Which strain along [010] under uniaxial stress brings the minimum direct gap of HfGe3O8 (Immm) to 1.48 eV, give or take 0.01 eV? The answer comes from LDA (VWN) calculations in FLEUR. Before these calculations, the crystal structures had been relaxed with PBEsol. The data set covers -1.5, -0.75, 0, +0.75 and +1.5 % and no intermediate settings.

At 0 %, the starting run gives 1.56 eV.

This is too high, and one run does not show which way to go, so a second run follows at +0.75 %. It gives 1.52 eV.

The last two runs, joined by a straight line, point to about +1.50 %. The nearest setting available is +1.5 %, and it gives 1.48 eV.

Since this lies within the tolerance of the target, no further runs are needed.